The mean nearest-neighbour distance of HfTi3Si4 (Pmn2_1) depends on the biaxial strain in the (001) plane. The setting at which it reaches 2.4786 Å, within 0.0010 Å, is located here by calculations with PET-MAD-S 1.6 in UPET 0.3.1. Only the settings -1.5, -1, -0.5 and 0 % are accessible to calculation.

A first calculation at 0 % yields 2.4924 Å. The value obtained so far is too high. Since stretching a crystal usually moves its atoms apart, the next run is made at −0.5 %, which gives 2.4853 Å. A linear estimate from the last two results places the target near −0.97 %. The run is therefore made at −1 %, the closest setting available, and yields 2.4782 Å. The deviation from the target is within the tolerance, and the search ends here.